The question to be answered is which of 14 crystals that contain scandium has a formation energy of −0.91 eV/atom, within 0.08 eV/atom. The formation energy is calculated for one candidate at a time with PBEsol in VASP. For each candidate, the mean nearest-neighbour distance has been calculated previously. These values are collected in the table.

| candidate | mean nearest-neighbour distance (Å) |
|---|---|
| ScInSiSnO7 (P1) | 1.828 |
| Sc2AlInN4 (R-3m) | 2.190 |
| Sc2Al3Pd3 (P-4m2) | 2.769 |
| ScBiTeO2 (I4mm) | 2.394 |
| Na3Sc3Ga2N6 (P-6) | 2.014 |
| Sc2AlBi3 (P-6m2) | 2.967 |
| Mg2ScPO2 (I4/mmm) | 2.149 |
| ScAl3Ga4N8 (Pm) | 1.922 |
| ScNbSi2 (Pmn2_1) | 2.520 |
| Sc3In (Cu3Au type) | 3.155 |
| ScCd (CsCl type) | 3.021 |
| ScZrHf2 (Pmm2) | 3.100 |
| Sc3HfN4 (Pm-3m) | 2.234 |
| ScTaPd6 (P4/mmm) | 2.745 |

Earlier results for crystals that contain scandium show that those with a larger mean nearest-neighbour distance mostly have a higher formation energy. This is used to guide the choice of the next candidate. Sc2Al3Pd3 is calculated first. The result is −0.68 eV/atom. A value above the target calls for a crystal with a smaller mean nearest-neighbour distance. The choice falls on ScTaPd6 (2.745 Å), which yields −0.71 eV/atom. The value lies above the target. A candidate with a smaller mean nearest-neighbour distance is therefore needed, and ScNbSi2, with 2.520 Å, is calculated, giving −0.81 eV/atom. A straight-line estimate gives a mean nearest-neighbour distance of approximately 2.295 Å for the target. Of the candidates left, Sc3HfN4 lies nearest, at 2.234 Å, and a value of −2.14 eV/atom is found. If the last two results are joined by a straight line, the target corresponds to a mean nearest-neighbour distance of roughly 2.498 Å. Among those not yet calculated, ScBiTeO2 (2.394 Å) is nearest, and the result is −1.88 eV/atom. On the basis of the results obtained and the rule used to guide the search, the required crystal is expected to have a mean nearest-neighbour distance between 2.394 Å and 2.520 Å. None of the candidates not yet calculated falls within this interval. The closest value found is that of ScNbSi2, −0.81 eV/atom, and the search is therefore ended after five runs.